**Which thickness of a film with (100) faces gives Al2B3As5 (C2) the minimum direct gap we want**

The task is to find the thickness of a film with (100) faces at which Al2B3As5 (C2) has a minimum direct gap of 0.724 eV, within 0.020 eV. I use r2SCAN calculations in GPAW 26.7.0 for it. I can run the calculations at 4.1, 8.2, 12.4 and 16.5 Å and at no other settings.

Starting at 12.4 Å, I get a value of 1.085 eV.

That is too high, and one run does not tell me which way to go, so I make a second run at 16.5 Å. It gives 1.103 eV.

That moves away from the target, so I turn around and run 4.1 Å. It gives 0.726 eV.

That is within the tolerance, and the search stops here.